Selecting a crystal with a target elastic constant C33 from crystals of three elements

We searched 8 crystals of three elements for a crystal whose elastic constant C33 equals 75.1 GPa to within 10.0 GPa, calculating one candidate at a time with PBEsol in CP2K 2026.2.

Previously calculated values of the volume per atom for the candidates are summarised below.

| candidate | structure | volume per atom (Å³) |
|---|---|---|
| TaNbRu2 | P4/mmm | 15.70 |
| Pb2SbCl | P3m1 | 37.02 |
| Al2AsP | R3m | 22.10 |
| YInN2 | P3m1 | 16.79 |
| RbIO3 | R3m | 18.08 |
| TiMo2N3 | P-6m2 | 9.78 |
| TiAlPt2 | P4/mmm | 14.60 |
| LiYS2 | R-3m | 19.74 |

Earlier results for crystals of three elements had shown a tendency for those with a larger volume per atom to have a lower elastic constant C33, and the search made use of this.

The search began with TiAlPt2, which gave 291.2 GPa.

The next candidate, LiYS2, was chosen for its larger volume per atom of 19.74 Å³, because the previous value was too high. It gave 76.2 GPa.

The calculation for LiYS2 gave 76.2 GPa, which met the target of 75.1 GPa.